### The minimum direct gap of crystals that contain boron and the selection of a candidate

The search covered 8 crystals that contain boron, and the aim was a minimum direct gap of 0.588 eV, within 0.100 eV. The minimum direct gap was obtained for each candidate in turn with PBEsol in VASP 6.6.1.

Already known for all candidates was the mean atomic mass, as shown in the following table.

```
candidate  structure  mean atomic mass (u)
AlIn2B3N6       P31m                  31.1
AlBBiAs          R3m                  80.4
Sc3BN4          P3m1                  25.2
B4SbAs3           Cm                  48.7
Al2Ga3BN6         Cm                  29.8
Ga2InB2N5      I-4m2                  34.6
ScGaB2N4       P-42m                  24.0
ScAl2B3N6       P31m                  17.9
```

For crystals that contain boron, earlier work had found that the minimum direct gap tended to be smaller when the mean atomic mass was higher. This served as a guide in choosing candidates.

The first candidate was AlIn2B3N6, whose minimum direct gap came out at 1.964 eV. The value lay above the target. The next candidate therefore had a higher mean atomic mass: B4SbAs3, with 48.7 u, which gave 1.160 eV. As the value was above the target, AlBBiAs was calculated next, having a higher mean atomic mass, 80.4 u. It gave 0.255 eV. The search concluded after three runs without identifying the crystal. The interval from 48.7 u to 80.4 u was where its mean atomic mass should have fallen, as judged from the results and the rule that had directed the search. None of the untried candidates had a value in that range. The closest value recorded was 0.255 eV, belonging to AlBBiAs.